Which of 11 crystals that contain hafnium had a volume per atom of 17.64 Å³, within 0.30 Å³? We calculated one candidate after another with PBEsol in GPAW 26.7.0.

The mean atomic mass was already known for each candidate and is listed below.

| candidate | structure | mean atomic mass (u) |
|---|---|---|
| HfSi3GeSnN8 | Pm | 40 |
| SrHfTiPbO6 | Pmm2 | 62 |
| Hf2Ga6C | Fm-3m | 87 |
| Hf2SiGeTe8 | Pmmm | 123 |
| HfSiGeSnO8 | I-4 | 44 |
| Hf2TiP2O | I4/mmm | 80 |
| Hf3NbO8 | P-4m2 | 63 |
| HfVCoSi2 | I-4m2 | 69 |
| HfSiO4 | Cmmm | 45 |
| HfNbWC3 | P3m1 | 82 |
| HfTiN2 | P-3m1 | 64 |

We relied on a trend seen earlier for crystals that contain hafnium, where those with a higher mean atomic mass mostly also had a larger volume per atom.

The volume per atom of Hf2TiP2O, the first candidate, was 15.42 Å³. The value fell short of the target, so we moved to a higher mean atomic mass and took Hf2Ga6C (87 u), which gave 16.12 Å³. The result was below the target, so Hf2SiGeTe8 came next, at a higher mean atomic mass of 123 u. It gave 30.13 Å³. The search closed after three runs without a result. Judged by the values obtained and the rule guiding the search, the mean atomic mass sought lay between 87 u and 123 u. None of the candidates not yet computed fell within those limits. The closest value was 16.12 Å³, for Hf2Ga6C.